For KLuS2 (R-3m), which biaxial strain in the (10-10) plane brings the maximum zone-centre phonon frequency without LO shift to 278 cm⁻¹, give or take 1 cm⁻¹? We find out by running PBEsol in the unnamed plane-wave code. Calculations can be done at -3, -1.5, 0, +1.5 and +3 % and at no other settings.

Our first calculation is at 0 %, and it gives 281 cm⁻¹.

The value is too high, and one run alone does not show the direction, so we add a run at +1.5 %. Result: 276 cm⁻¹.

The target of 278 cm⁻¹ lies between the results for 0 % and +1.5 %, but neither is within the tolerance. The closest is +1.5 %, with 276 cm⁻¹. A straight line between the two results would reach the target at about +0.9 %.